### Finding the biaxial strain in the (11-20) plane that gives In2BSb3 (P-3m1) a chosen strain normal to the plane

At what biaxial strain in the (11-20) plane is the strain normal to the plane of In2BSb3 (P-3m1) equal to 1.1 %, within 0.2 %? PET-OMAD-S calculations in UPET give the answer. Calculations can be done at -2, -1, +1 and +2 % and at no other setting.

A run at +2 % yields -1.9 %. The value so far is too low. Since a crystal that is stretched in a plane usually gets thinner across it, the next setting is -1 %. It gives 1.0 %. Close enough to the target. Search finished after two runs.